Among 12 crystals that contain arsenic, we seek one with a band gap of 1.339 eV to within 0.070 eV, calculating the band gap with PBE+D2 in Quantum ESPRESSO for one candidate at a time.

Known values of the mean atomic mass for all candidates are summarised as follows.

| candidate | structure | mean atomic mass (u) |
|---|---|---|
| KSr2AsCl2 | P-6m2 | 60 |
| As2O3 | Fdd2 | 40 |
| Al2SbAs | R3m | 63 |
| Al4As3P | P-43m | 45 |
| CdSnAs2 | I-42d | 95 |
| Si3As4 | P6_3/m | 55 |
| AlAs | wurtzite | 51 |
| Al3As2N | P3m1 | 41 |
| KSr2AsBr2 | P-6m2 | 75 |
| GaIn2Sb2As | Imm2 | 103 |
| CdSnAs2 | R-3m | 95 |
| Al3SbAs2 | P3m1 | 59 |

In the case of crystals that contain arsenic, earlier work shows that a higher mean atomic mass is largely associated with a smaller band gap, and the search is steered accordingly.

The first candidate, CdSnAs2 (I-42d), gives a band gap of 0.000 eV. As this falls short of the target, a crystal with a lower mean atomic mass is chosen next: Al2SbAs, with 63 u, which gives 0.534 eV. With the value too low, a lower mean atomic mass is sought, and Al4As3P (45 u) is selected. It returns 1.296 eV. The target is reproduced within the tolerance, and this crystal is accordingly selected.